Target: band gap of MgZn5O6 (P3m1) equal to 1.0 eV within 0.1 eV, varying share of Zn replaced by Cd. Method PBE, code unnamed. The setting can only take the values 0, 20, 60 and 80 %.

The initial calculation at 20 % gives 0.4 eV.

That is too low, and one run does not show which direction helps, so I ran 0 % as well: 1.0 eV.

The target was 1.0 eV, and this result is within the tolerance, which ends the search.